Among 13 crystals that contain gallium, one is sought whose mean nearest-neighbour distance lies within 0.020 Å of 1.973 Å. Candidates are calculated one after the other, using PBEsol in Quantum ESPRESSO 7.5. For all candidates, the mean atomic mass is known in advance. It is listed here.

```
candidate           mean atomic mass (u)
Li2AlGaO4 (C2/m)                    21.8
AlGaAsN (Cm)                        46.4
Ga3InN4 (P3m1)                      47.5
AlGa2P2N (P3m1)                     40.4
GaInB2N4 (I-4)                      32.8
Sc2GaIn3N6 (Cm)                     49.0
GaAs (R-3m)                         72.3
ScAl2GaN4 (Cm)                      28.1
GaIn2Cu3O6 (P-3m1)                  48.8
AlGaS3 (R-3)                        38.6
Ga7SbAs6 (I-4m2)                    75.7
Ga7P5N2 (R3m)                       47.9
Ga2InSb3 (P3m1)                    103.3
```

For crystals that contain gallium, the mean atomic mass and the mean nearest-neighbour distance mostly rise together. Earlier results show this. The choice of the next candidate follows it.

Starting with AlGaS3 gives 2.373 Å. This is too high. A crystal with a lower mean atomic mass is next: Li2AlGaO4, with 21.8 u. It gives 1.976 Å. This crystal is the match. The search took two runs.